At which biaxial strain in its plane does the mean nearest-neighbour distance of WMoSe4 (single layer) come to 2.556 Å, within 0.001 Å? This is determined with PBE in GPAW 26.7.0. Runs exist for -2, -1, 0, +1 and +2 % and for no other setting.

The first run, at 0 %, gives 2.543 Å.

+2 % is chosen next because the value is too low and stretching a crystal usually moves its atoms apart. It gives 2.556 Å.

The result matches the target of 2.556 Å within tolerance, and no further runs are needed.